A target minimum direct gap among crystals of three elements

Candidates: 10 crystals of three elements. Target minimum direct gap: 4.844 eV, within 0.200 eV. Method: HSE06 in VASP, one candidate at a time. All crystal structures come from an earlier relaxation with PBEsol. For every candidate, the mean atomic mass is already known:

| candidate | structure | mean atomic mass (u) |
|---|---|---|
| BaTiO3 | P6_3/mmc | 46.64 |
| Li4GeO4 | Cmcm | 18.27 |
| Sr2TiO4 | I4/mmm | 41.01 |
| TiSi3O8 | R3m | 21.68 |
| Cd3Te2Se | I-4m2 | 111.90 |
| AlIn2As3 | Imm2 | 80.23 |
| ZrSi5N8 | I-4 | 24.55 |
| Al2AsP | I-42d | 39.96 |
| Ag2ClF | P4/mmm | 67.55 |
| KLaF4 | P-6m2 | 42.33 |

The choice is guided by earlier results for crystals of three elements. There, a higher mean atomic mass usually means a smaller minimum direct gap.

The opening candidate, Cd3Te2Se, yields 1.446 eV.

This undershoots. The search turns to Ag2ClF, whose mean atomic mass is lower at 67.55 u. The result is 4.229 eV.

By a linear estimate, the target lies near a mean atomic mass of 57.75 u. The next candidate is BaTiO3 (46.64 u), the closest left. It gives 3.310 eV.

BaTiO3 breaks the rule of thumb. Its result lies further from the target. So the mean atomic mass is not all that counts. Next, ZrSi5N8, picked for its lower mean atomic mass of 24.55 u because the last value was too low. It returns 4.729 eV.

This crystal fits the requirement. No further candidates are needed.